Search among films that contain molybdenum for a crystal with a given surface energy

Among 12 films that contain molybdenum, a crystal with a surface energy of 2.128 J/m², within 0.070 J/m², was sought. Candidates were calculated one after another using PET-MAD-S 1.6 in UPET.

The following values of mean nearest-neighbour distance, one per candidate, came from earlier calculations.

| candidate | crystal structure | film | mean nearest-neighbour distance (Å) |
|---|---|---|---|
| Pt2Mo(010) | Immm | 7.9 Å | 2.7010 |
| Al6CuIrMo(100) | I4mm | 8.0 Å | 2.4889 |
| TaMoN2(10-10) | P-3m1 | 7.5 Å | 2.1130 |
| WMo2(10-10) | CdI2 type | 3.8 Å | 2.4355 |
| W3Mo2(010) | Fmmm | 4.5 Å | 2.5948 |
| ZrMoN2(11-20) | P-6m2 | 4.4 Å | 2.1079 |
| Nb2WMo2(110) | C2/m | 4.2 Å | 2.4850 |
| WMo3Si8(010) | Immm | 11.7 Å | 2.5427 |
| TiRuMo2N2(100) | Imm2 | 4.2 Å | 2.0808 |
| LiMoO2(11-20) | R-3m | 5.5 Å | 1.9730 |
| W2MoN3(11-20) | P-6m2 | 5.7 Å | 2.0828 |
| NbWMo2(010) | Cmm2 | 4.5 Å | 2.5845 |

Earlier results for films that contain molybdenum showed that those with a larger mean nearest-neighbour distance mostly had a higher surface energy. This guided the choice of candidates. W3Mo2(010) was calculated first and gave 3.196 J/m². Being too high, the value called for a crystal with a smaller mean nearest-neighbour distance. TaMoN2(10-10), at 2.1130 Å, was chosen and gave 2.128 J/m². This crystal was within the tolerance of the target, and the search ended after two runs.